At which share of Na replaced by Cs does the mean nearest-neighbour distance of NaCl (rock salt) reach 3.07 Å, within 0.03 Å? Answered by PBEsol calculations in VASP 6.6.1. Only 0, 25, 50, 75 and 100 % are available as settings.

The first setting, 50 %, gives 3.24 Å.

The result is too high. To find the direction, a run at 25 % follows: 3.08 Å.

That meets the target of 3.07 Å within tolerance after two runs. Search complete.